At which pressure does the lattice parameter b of InCuAu2Sn4 (Pmn2_1) reach 10.7045 Å, within 0.0030 Å? This question is answered by calculations with PBEsol in VASP 6.6.1. Calculations can be carried out only at the following settings: 0, 0.5, 1 and 1.5 GPa.

Starting at 1.5 GPa, the value comes out as 10.6875 Å.

It is known that pressure usually shortens the lattice parameters. With the present value too low, the search therefore continues with 0.5 GPa, and the result is 10.7223 Å.

A linear estimate from the last two runs places the target near 1.01 GPa. We therefore run at 1 GPa, the closest setting available, and obtain 10.7051 Å.

This agrees with the target of 10.7045 Å within the tolerance, which concludes the search after three runs.